# Screening crystals that contain zinc for a target formation energy

This search covers 14 crystals that contain zinc and targets a formation energy of -0.89 eV/atom within 0.06 eV/atom. The formation energy is calculated for each candidate in turn, with PBEsol in the unnamed plane-wave code.

We start from the volume per atom of the candidates, as found in earlier calculations.

```
candidate,structure,volume per atom (Å³)
Zn4CdSe4S,Imm2,22.77
TaZn2N3,Cmc2_1,12.43
Zn2Cd2TeS3,P3m1,23.91
ScZnCu,Cmcm,15.65
MgZnSe2,R-3m,19.31
MgZn2Te3,P3m1,29.63
ZnNiO2,P-4m2,11.24
ZnSiSb2,R3m,27.26
ZnCdCu2O4,P4/mmm,10.36
MgZnCd2O4,P3m1,13.90
Mn2ZnO6,P-31m,9.49
Mg2Zn2TeSe3,R3m,25.73
ZnTe5,Pmna,27.60
ZnCuO2,P-4m2,11.46
```

For crystals that contain zinc, earlier results suggest that the formation energy is mostly higher where the volume per atom is larger, and the search follows this trend.

Our first calculation, for MgZnSe2, yields -0.81 eV/atom.

The value is above the target. The next candidate should have a smaller volume per atom. ScZnCu has 15.65 Å³, and it gives -0.32 eV/atom.

The result for ScZnCu moved away from the target, against the rule of thumb, so the volume per atom is not all that counts. We continue the search. To bring the value down, the search moves to a smaller volume per atom and takes Mn2ZnO6 (9.49 Å³), which gives -1.45 eV/atom.

Fitting a straight line to the last two results gives a volume per atom near 12.54 Å³. Running TaZn2N3, at 12.43 Å³, yields -0.57 eV/atom.

The last two results point, on a straight line, to a volume per atom of about 11.36 Å³. The nearest remaining crystal is ZnCuO2, with 11.46 Å³, giving -0.89 eV/atom.

This crystal is the one we were looking for, and the search ends here after five runs.